The aim is to find the share of Sn replaced by Ge that gives Si3Sn (P3m1) a volume per atom of 20.771 Å³, to within 0.100 Å³. Runs with r2SCAN in the unnamed code settle the question. Runs are available only at the following settings: 0, 33.3, 66.7 and 100 %.

The search starts at 66.7 %, which gives 21.573 Å³. That is too high. One run does not show which way to go, so a second run follows at 33.3 %. It gives 22.504 Å³.

A linear estimate based on the last two runs suggests 95 %. Since 100 % is the nearest setting available, that is where the next run goes. It gives 20.711 Å³. This is close enough to 20.771 Å³, so no further runs are needed.